## Finding a crystal with the wanted mean nearest-neighbour distance among crystals that contain germanium

We search 14 crystals that contain germanium for one with a mean nearest-neighbour distance of 2.58 Å, within 0.04 Å, and calculate each candidate in turn with MACE-MPA-0 in MACE. The known mean atomic mass of every candidate appears in the following table.

<table>
<tr><th>candidate</th><th>mean atomic mass (u)</th></tr>
<tr><td>LaGdGe2Sn2 (Pmm2)</td><td>113.1</td></tr>
<tr><td>Si5Ge (P-6m2)</td><td>35.5</td></tr>
<tr><td>GePb3C2 (Imm2)</td><td>119.7</td></tr>
<tr><td>YGeSbS4 (I-4m2)</td><td>58.8</td></tr>
<tr><td>Mg2NbGeO6 (R3)</td><td>31.0</td></tr>
<tr><td>Ge2SnSe3 (P-3m1)</td><td>83.5</td></tr>
<tr><td>ZrSi2GeO8 (Imm2)</td><td>29.0</td></tr>
<tr><td>HfSi3Ge2N8 (C2)</td><td>37.1</td></tr>
<tr><td>SrGe2 (I4/mmm)</td><td>77.6</td></tr>
<tr><td>Ni2SiGe (P2_1/m)</td><td>54.5</td></tr>
<tr><td>HfCoSiGe (Pm)</td><td>84.5</td></tr>
<tr><td>Ti2SiGe (C2/m)</td><td>49.1</td></tr>
<tr><td>GeSnO4 (Imm2)</td><td>42.6</td></tr>
<tr><td>Si5Ge6Pb (Cm)</td><td>65.3</td></tr>
</table>

Among crystals that contain germanium, a higher mean atomic mass mostly goes with a larger mean nearest-neighbour distance, according to earlier results. This guides which candidate we try. For Mg2NbGeO6, the first candidate, we get 1.97 Å. The value falls short, and Ge2SnSe3 (mean atomic mass 83.5 u, which is higher) comes next, giving 2.87 Å. A straight line through the last two results puts the target at a mean atomic mass of about 66.6 u. Of the crystals left, Si5Ge6Pb comes nearest, with 65.3 u. It gives 2.44 Å. From the last two points, a straight line gave about 71.2 u for the mean atomic mass at the target. SrGe2, with 77.6 u, was nearest among those left and gave 2.59 Å. This crystal meets the target of 2.58 Å, so the search ends after four runs.